# Screening of crystals that contain scandium for a target band gap

Which of 9 crystals that contain scandium has a band gap of 2.9 eV, to within 0.2 eV, is determined by calculating one candidate after another with r2SCAN in the unnamed code. The candidates are listed below together with their volume per atom, taken from earlier calculations.

```
candidate    structure  volume per atom (Å³)
Y2ScAlO6         P-6m2                  12.7
LuScTa2O8        I-4m2                  13.5
ScGaIn2O6        P-6m2                  12.2
ScN        zinc blende                  14.5
ScGa5N6             R3                  11.8
Sc2Si2O7        P2_1/m                  11.2
YScO3           I4/mcm                  12.3
ScTaRu2        Heusler                  15.8
Sc2AlSi2          Immm                  17.5
```

Among crystals that contain scandium, earlier results indicate that the band gap is mostly smaller where the volume per atom is larger. This trend was used in selecting candidates.

A first calculation is performed for LuScTa2O8 and yields a band gap of 4.5 eV. A crystal with a larger volume per atom is required because the result lies above the target. ScTaRu2, with a volume per atom of 15.8 Å³, is calculated next and gives 0.0 eV. A straight line through the last two results places the target at a volume per atom of about 14.3 Å³. Of the remaining candidates, ScN (14.5 Å³) comes closest and gives 2.8 eV. As this value lies within the tolerance of the target, the search among the crystals was concluded with this candidate.